### Finding the pressure at which OsO2 (rutile) has a given maximum zone-centre phonon frequency without LO shift

The task is to find the pressure at which OsO2 (rutile) has a maximum zone-centre phonon frequency without LO shift of 766 cm⁻¹. A deviation of 2 cm⁻¹ is allowed. Each run is a calculation with PBEsol, done in VASP. A calculation is possible at 0, 2.5, 5 and 7.5 GPa, but at no other setting.

The first setting is 0 GPa. The value there is 742 cm⁻¹.

Since the first run sits at the end of the range and gives a value that is too low, only one direction is open. We try 5 GPa. This gives 767 cm⁻¹.

This value is close enough to the target of 766 cm⁻¹. The search stops here.